The aim is to identify, among 11 crystals of two elements, a crystal whose elastic constant C12 is 31.19 GPa within 6.00 GPa. Candidates are calculated sequentially with PET-OMAD-S, using UPET.

Values of volume per atom for the candidates, as obtained in earlier calculations, are collected below.

```json
[
  {"candidate": "LuGa3 (Cu3Au type)", "volume per atom (Å³)": 17.8},
  {"candidate": "W4Mo3 (I4/mmm)", "volume per atom (Å³)": 15.5},
  {"candidate": "Si5Ge7 (P3)", "volume per atom (Å³)": 21.5},
  {"candidate": "Ag5Pt3 (R-3m)", "volume per atom (Å³)": 15.8},
  {"candidate": "SiGe2 (fluorite)", "volume per atom (Å³)": 19.1},
  {"candidate": "LaAg3 (Fm-3m)", "volume per atom (Å³)": 22.2},
  {"candidate": "AuSn3 (Fm-3m)", "volume per atom (Å³)": 23.7},
  {"candidate": "LuMg3 (Cu3Au type)", "volume per atom (Å³)": 23.8},
  {"candidate": "Zn2Bi (P6_3/mmc)", "volume per atom (Å³)": 20.9},
  {"candidate": "CdAu3 (Cu3Au type)", "volume per atom (Å³)": 17.5},
  {"candidate": "TaNb (R-3m)", "volume per atom (Å³)": 18.2}
]
```

Earlier results for crystals of two elements show that those with a larger volume per atom mostly have a lower elastic constant C12. This guides the choice of candidates.

Starting with W4Mo3, the calculated elastic constant C12 is 202.15 GPa. As the result lies above the target, AuSn3 is chosen next for its larger volume per atom of 23.7 Å³. It yields 70.19 GPa. This is above the target, so a crystal with a larger volume per atom is taken next: LuMg3, with a volume per atom of 23.8 Å³. It gives 31.30 GPa. The result agrees with the target of 31.19 GPa within the tolerance, and this crystal is therefore the one that was sought.